This brief records a search for the share of N replaced by P that brings the mean nearest-neighbour distance of BN (zinc blende) to 1.69 Å, to within 0.01 Å, using PBEsol as implemented in Quantum ESPRESSO 7.5. The admissible settings are limited to 0, 25, 50, 75 and 100 %.

Starting at 75 %, the value obtained is 1.78 Å. The value exceeds the target, and one run alone does not indicate the direction of change. A second run at 100 % yields 1.96 Å.

The change moved away from the target. The next run is therefore made on the opposite side, at 50 %, and yields 1.73 Å. The last step went in the right direction but not far enough, so 25 % is tried next. It gives 1.66 Å. No available setting meets the tolerance. The target of 1.69 Å lies between the results for 25 % and 50 %, which are neighbouring settings, yet neither result is close enough. The nearest is 25 %, with 1.66 Å. Linear interpolation between the two results reaches the target at about 36 %.